The aim here is to identify, among 13 crystals that contain barium, a crystal whose minimum direct gap equals 2.34 eV within 0.10 eV. Candidates are calculated one after another with PBE in SIESTA.

The table below lists the formation energy of each candidate, taken from earlier calculations.

<table>
<tr><th>candidate</th><th>formation energy (eV/atom)</th></tr>
<tr><td>BaCdSeO (Pm)</td><td>-1.6249</td></tr>
<tr><td>BaSrAsI (R3m)</td><td>-1.6871</td></tr>
<tr><td>Ba2SrHf3O9 (P-3m1)</td><td>-3.5346</td></tr>
<tr><td>BaHf2PbO6 (P4/mmm)</td><td>-3.0066</td></tr>
<tr><td>Ba2ScNbO6 (Fm-3m)</td><td>-3.2309</td></tr>
<tr><td>Ba4PtO6 (R-3c)</td><td>-2.2916</td></tr>
<tr><td>BaZr2PbO6 (Cmmm)</td><td>-3.0500</td></tr>
<tr><td>BaWO4 (I4_1/a)</td><td>-2.7680</td></tr>
<tr><td>Ba2Sc3Au3O8 (R32)</td><td>-1.9264</td></tr>
<tr><td>Ba3ZrTiSnO9 (Amm2)</td><td>-2.9595</td></tr>
<tr><td>Ba3Zr2HfO9 (P4/mmm)</td><td>-3.4153</td></tr>
<tr><td>Ba2SrTi3O9 (Cmmm)</td><td>-3.3330</td></tr>
<tr><td>Ba2ZnO3 (C2/c)</td><td>-2.3672</td></tr>
</table>

The choice is guided by a trend in earlier results for crystals that contain barium: those with a higher formation energy mostly show a smaller minimum direct gap.

For BaWO4, the first candidate, the calculation yields 4.58 eV. Since the value exceeds the target, the next candidate should have a higher formation energy. The choice falls on BaCdSeO (-1.6249 eV/atom), which gives 0.42 eV. A straight line through the preceding two results meets the target at a formation energy of approximately -2.1525 eV/atom. The candidate closest to this is Ba4PtO6, with -2.2916 eV/atom, and it yields 1.76 eV. A linear estimate from the last two results suggests a formation energy of roughly -2.5802 eV/atom. Among the candidates left, Ba2ZnO3 (-2.3672 eV/atom) is nearest, and its calculation yields 2.80 eV. The search concluded without a result after four runs. Taken together with the guiding criterion, the computed values indicate a formation energy between -2.3672 eV/atom and -2.2916 eV/atom for the sought crystal, but no untried candidate lies within that range. Of the crystals studied, Ba2ZnO3 came nearest, with 2.80 eV.